Using VASP with PBEsol, runs at several settings were made to find the strain along [0001] under uniaxial stress at which the mean nearest-neighbour distance of Fe2SbTe (P-6m2) is 2.5238 Å, within 0.0020 Å. Only the settings -1.6, -0.8, 0, +0.8 and +1.6 % were available for the runs.

I started with a run at 0 %, which gives 2.5326 Å. Physics gives a clear hint here: stretching a crystal usually moves its atoms apart. With the value too high, the next setting to try was -0.8 %, and it produced 2.5232 Å. This is close enough to the target of 2.5238 Å, so the search ended after two runs.